At what share of As replaced by P does the Young's modulus of AlAs (zinc blende) come to 100 GPa, within 1 GPa? To answer this, we carried out PBEsol calculations with Quantum ESPRESSO. Runs could be performed only at 0, 25, 50, 75 and 100 %.

A first run at 75 % gives 113 GPa. The result is too high, but with only one point the direction of change is unknown. A second run at 25 % gives 104 GPa.

The linear estimate based on the last two runs is about 3 %. At 0 %, the nearest setting available, the result is 100 GPa. This value is close enough to the target of 100 GPa, and no further runs are needed.